The mean nearest-neighbour distance of Ge2AsP (single layer) was calculated with UPET 0.3.1 at the PET-OMAD-S level for several values of the share of Ge replaced by Si, until a value of 2.339 Å was reached within 0.004 Å. The search is limited to the values 0, 33.3, 66.7, 83.3 and 100 %, at which calculations can be performed.

A value of 2.307 Å resulted from the initial run at 100 %. The first run was performed at an end of the range of settings and fell short of the target. The remaining candidates therefore lay on one side only, and the calculation was repeated with 66.7 %, giving 2.325 Å.

A linear estimate based on the last two results places the target near 41 %. The closest available setting is 33.3 %, at which 2.347 Å was obtained. No setting was found that meets the tolerance. The results for 33.3 % and 66.7 %, two neighbouring settings, lie on either side of 2.339 Å. With 2.347 Å, 33.3 % comes closest. Interpolating linearly between the two results gives an estimate of about 45 %.